Sought: the thickness of a film with (10-10) faces that gives Mg2SnS3 (P-3m1) an ionisation energy of 4.02 eV, within 0.10 eV. All runs were made with r2SCAN in the unnamed code. No settings other than 6.6, 9.8, 13.1 and 16.4 Å were considered in the calculations.

First, a run at 13.1 Å is performed, giving 4.32 eV. As the value is too high and a single run gives no direction, a further run at 6.6 Å is required. It gives 6.01 eV. The last step moved away from the target. A run at 16.4 Å, on the other side, gives 4.06 eV. The target 4.02 eV is thereby reached within the tolerance, and no further runs were made.